**Finding the share of As replaced by Sn at which As2S3 (C2/m) reaches a target lattice parameter c**

The aim is the share of As replaced by Sn that brings the lattice parameter c of As2S3 (C2/m) to 9.317 Å, within 0.010 Å. Calculations with rVV10 in the unnamed plane-wave code answer this. Runs exist for 0, 8.33, 12.5 and 25 % and for no other setting.

Starting at 8.33 %, the result is 9.387 Å. The value is too high. Since a single run gives no direction, a second run follows at 0 %, giving 9.323 Å. The result matches the target of 9.317 Å within tolerance, and no further runs are needed.